The question here is which of 8 crystals that contain bromine has a minimum direct gap of 2.856 eV, to within 0.100 eV. We calculate the minimum direct gap for one candidate at a time with r2SCAN+SOC in the unnamed plane-wave code.

Earlier calculations provide the mean nearest-neighbour distance for every candidate, shown here.

| candidate | structure | mean nearest-neighbour distance (Å) |
|---|---|---|
| Cs2YInBr6 | Fm-3m | 3.100 |
| Cs2SnBr6 | Fm-3m | 2.910 |
| Cs2YCuBr6 | Fm-3m | 2.940 |
| Cs2NaYBr6 | Fm-3m | 3.037 |
| Cs2YAgBr6 | Fm-3m | 3.030 |
| CsKPdBr4 | Pmmm | 2.776 |
| WPb3BrClO5 | Cmcm | 2.243 |
| KAgPdBr4 | Pmmm | 2.679 |

The choice is guided by earlier results for crystals that contain bromine, in which candidates with a larger mean nearest-neighbour distance mostly have a larger minimum direct gap.

Starting with Cs2SnBr6, the result is 1.726 eV. The result is too low. Choosing a larger mean nearest-neighbour distance, we take Cs2YInBr6, whose mean nearest-neighbour distance is 3.100 Å, and get 3.130 eV. The linear estimate from the last two results is a mean nearest-neighbour distance of about 3.063 Å. The closest remaining candidate is Cs2NaYBr6, at 3.037 Å, which gives 4.614 eV. The result for Cs2NaYBr6 has moved away from the target, against the rule of thumb, so the mean nearest-neighbour distance is clearly not all that counts. The search continues. Since the value is too high, a crystal with a smaller mean nearest-neighbour distance comes next. That is Cs2YCuBr6, at 2.940 Å, and it yields 2.822 eV. This crystal is the one sought, which ends the search after four runs.